Here the task is to find which biaxial strain in the (110) plane gives Al2Ga3InP6 (P-4m2) a density of 3.751 g/cm³, within 0.008 g/cm³, and PBEsol calculations in ABINIT 10.8.3 do the work. Keep in mind, though, that runs are possible at -3, -2, -1 and 0 % and nowhere in between.

The first run is at −3 %, and it comes out at 3.820 g/cm³. The value so far is too high, and since stretching a crystal usually lowers its density, the next setting to try is −1 %, which gives 3.736 g/cm³. With the target bracketed by −3 % and −1 %, −2 % is the natural next setting. It gives 3.777 g/cm³. What we end up with is a target, 3.751 g/cm³, caught between −2 % and −1 %, two adjacent settings whose results both miss it by more than the tolerance. Of the two, −1 % comes closer, giving 3.736 g/cm³, and a linear estimate between them places the target at about −1.4 %.